### A search among crystals that contain aluminium for a chosen elastic constant C12

My question here is which of 11 crystals that contain aluminium reaches an elastic constant C12 of 46 GPa, with a tolerance of 4 GPa. I answered it by calculating candidates one after another with HSE06 in VASP.

The table below gives the formation energy for each candidate, as obtained in earlier calculations.

```json
[
  {"candidate": "Al4GaSb2As3 (I-4m2)", "formation energy (eV/atom)": -0.46},
  {"candidate": "Al4CSN2 (I-42m)", "formation energy (eV/atom)": -0.97},
  {"candidate": "AlAgHg2Te4 (I-42m)", "formation energy (eV/atom)": -0.39},
  {"candidate": "Al4CN2O (I-42m)", "formation energy (eV/atom)": -1.43},
  {"candidate": "Mg2AlAgSe4 (I-42m)", "formation energy (eV/atom)": -1.10},
  {"candidate": "AlAgTe2 (I-42d)", "formation energy (eV/atom)": -0.50},
  {"candidate": "Al4SeCN2 (I-42m)", "formation energy (eV/atom)": -0.83},
  {"candidate": "NbAlPb2O6 (Fm-3m)", "formation energy (eV/atom)": -2.22},
  {"candidate": "Al2CuAgO4 (P-6m2)", "formation energy (eV/atom)": -2.15},
  {"candidate": "MgZrAlIr (F-43m)", "formation energy (eV/atom)": -0.81},
  {"candidate": "AlCdPS (R3m)", "formation energy (eV/atom)": -0.74}
]
```

For crystals that contain aluminium, previous results indicate that the elastic constant C12 is mostly lower when the formation energy is higher. This tells me which candidate to take next.

1. A first calculation, for Al4GaSb2As3, gives 24 GPa.
2. This is too low, so I turned to a crystal with a lower formation energy: AlCdPS, whose formation energy is −0.74 eV/atom. It gives 48 GPa.

That matches the target of 46 GPa, and the search among the crystals is complete.